We want to find the pressure at which RuO4 (C2/c) has a volume per atom of 14.23 Å³, to within 0.10 Å³, using r2SCAN+rVV10 calculations in VASP 6.6.1. Calculations are available only at the following settings: 0, 2, 4, 6 and 8 GPa.

Starting at 8 GPa, the result is 11.58 Å³. The value so far is too low. Since pressure lowers the volume per atom, the next setting to try is 6 GPa, which gives 11.96 Å³.

That moved in the right direction without reaching the target. A run further on, at 4 GPa, gives 12.44 Å³. Since the last step helped but fell short, we take a further step to 0 GPa, which gives 14.20 Å³. This is within the tolerance, so the search ends here after four runs.